### Setting the band gap of Ga3InO6 (Cm) through the pressure

For Ga3InO6 (Cm), a band gap of 1.98 eV is wanted, within 0.03 eV. The pressure that gives it is found from PBEsol calculations in Quantum ESPRESSO. Only the settings 0, 3, 6, 9 and 12 GPa are available for runs.

The search is started at 0 GPa. The result is 1.65 eV. Too low a value was returned by the first run. That run had been made at an extreme setting. For this reason the remaining candidates all lie on one side, and 3 GPa is taken next. The result is 1.88 eV. The target is approached but not reached. A run further on, at 6 GPa, gives 1.99 eV. With this, the tolerance is met after three runs. No further runs are made.